**Finding a prescribed surface energy within films that contain tungsten**

Among 13 films that contain tungsten, we seek one with a surface energy of 1.136 J/m² (within 0.090 J/m²). Candidates are calculated singly, with PBE in VASP, until one meets this. Previous calculations provide the mean nearest-neighbour distance of each candidate, and the table below gathers them together.

| candidate | crystal structure | film | mean nearest-neighbour distance (Å) |
|---|---|---|---|
| Nb2WMo2(101) | I4/mmm | 12.6 Å | 2.6790 |
| WSiGe(001) | Cmcm | 11.6 Å | 2.5717 |
| TaWN2(100) | Imm2 | 4.4 Å | 2.1082 |
| WSi2(110) | I4/mmm | 6.9 Å | 2.5406 |
| NbWO4(100) | I-4m2 | 4.0 Å | 1.9069 |
| HfWO4(100) | P2_1 | 14.9 Å | 2.0358 |
| W2MoSi6(100) | Fmmm | 9.1 Å | 2.5366 |
| WN(11-20) | WC type | 4.3 Å | 2.1139 |
| TaWCO(11-20) | P3m1 | 4.5 Å | 1.9667 |
| W2Mo5(110) | C2/m | 8.7 Å | 2.6185 |
| TaWMo(010) | Fmm2 | 9.2 Å | 2.7349 |
| WMo(110) | P4/mmm | 9.0 Å | 2.6732 |
| W2Si3Ge(001) | Imma | 12.0 Å | 2.5817 |

Within films that contain tungsten, earlier calculations suggest that a larger mean nearest-neighbour distance usually comes with a higher surface energy. That tendency guides which candidate is tried next.

1. The first candidate is TaWN2(100), whose surface energy comes out as 2.539 J/m².
2. Since the value exceeds the target, the next candidate should have a smaller mean nearest-neighbour distance. This is NbWO4(100), at 1.9069 Å, which yields 0.950 J/m².
3. From the last two results, a straight line suggests a mean nearest-neighbour distance of about 1.9305 Å. The remaining candidate closest to this is TaWCO(11-20) (1.9667 Å), giving 0.741 J/m².
4. The result for TaWCO(11-20) runs against the expected tendency and moves away from the target. Other things besides mean nearest-neighbour distance must play a part, so the search continues. As the result lies below the target, the next choice is HfWO4(100), with a larger mean nearest-neighbour distance of 2.0358 Å. It gives 1.084 J/m².

The result fits the target, so this is the crystal in question. In all, four runs were made.